Calculations with PBE in Quantum ESPRESSO are used to identify which of 13 crystals that contain tantalum has a density of states near the Fermi level of 0.55 states/eV per atom, to within 0.03 states/eV per atom. They are done one candidate at a time.

The following table gives the mean nearest-neighbour distance of the candidates, as obtained in earlier calculations.

```
candidate          mean nearest-neighbour distance (Å)
TaWN2 (Imm2)                                      2.20
TaNbN2 (Pmc2_1)                                   2.05
TaSbS2 (P-6m2)                                    2.56
TaNbN2 (C2/m)                                     2.15
Ta2CN (P3m1)                                      2.04
TaCo2W2 (I4/mmm)                                  2.59
Ta2Ge (CdI2 type)                                 2.66
Ta5W3 (Im-3m)                                     2.82
TiTaMo2 (Heusler)                                 2.77
TaNbWSi6 (I4mm)                                   2.66
Ta2Nb2MoC5 (R-3m)                                 2.22
TaAl2Ni (Heusler)                                 2.68
TiTaSi2 (Cmmm)                                    2.58
```

Earlier results for crystals that contain tantalum show that those with a larger mean nearest-neighbour distance mostly have a higher density of states near the Fermi level. This guides the choice of the next candidate.

The search opens with TaNbN2 (C2/m). Its density of states near the Fermi level is 0.35 states/eV per atom.

The result falls short of the target. The next candidate therefore has a larger mean nearest-neighbour distance: Ta2Nb2MoC5 (2.22 Å), which gives 0.40 states/eV per atom.

Since the value lies below the target, TaSbS2 follows, with its larger mean nearest-neighbour distance of 2.56 Å. It yields 0.31 states/eV per atom.

This departs from the rule of thumb: TaSbS2 lies further from the target. The mean nearest-neighbour distance is thus not the only factor, and the search proceeds. Since the value lies below the target, TiTaMo2 follows, with its larger mean nearest-neighbour distance of 2.77 Å. It yields 1.21 states/eV per atom.

The last two results indicate, by a linear estimate, a mean nearest-neighbour distance of roughly 2.62 Å. Among those left, TaCo2W2 with 2.59 Å is nearest, and its result is 1.14 states/eV per atom.

This is too high, so a crystal with a smaller mean nearest-neighbour distance is chosen next: TiTaSi2, with a mean nearest-neighbour distance of 2.58 Å. It gives 0.54 states/eV per atom.

The result falls within the tolerance, and the search among the crystals stops here after six runs.